Our target is a band gap of 0.415 eV for GaAs (zinc blende), within 0.004 eV. We vary the shear strain between [110] and [001] and calculate each setting with PBEsol in Quantum ESPRESSO. At present the workflow accepts just the settings 0, +0.75, +1.5 and +2.25 %.

The first run, at +1.5 %, gives 0.356 eV.

We are below the target, but one result cannot show the direction. A second run at 0 % gives 0.415 eV. That meets the tolerance, and the search for 0.415 eV ends here.